Which biaxial strain in the (110) plane brings the quasiparticle mass enhancement of TiCo3 (Cu3Au type) to 1.689, within 0.010, can be answered with PBEsol+DMFT calculations in w2dynamics, and that is what was done here. The geometries used here come from an earlier relaxation with PBEsol. The calculations assume a paramagnet at 600 K. We can run the calculation at -3, -1.5, 0, +1.5 and +3 % and at no other setting.

At 0 %, the first result is 1.631. This falls short of the target, but one point alone does not tell the direction, so the next run is at +1.5 %. It gives 1.670. The change was in the right direction, though not enough of it, so the next run continues to +3 %. The result is 1.719. Both +1.5 % and +3 % were run, and the target of 1.689 sits between their results, but neither is close enough to count. Of the two, +1.5 % is closer at 1.670. Drawing a straight line between the two results gives an estimate of about +2.1 %.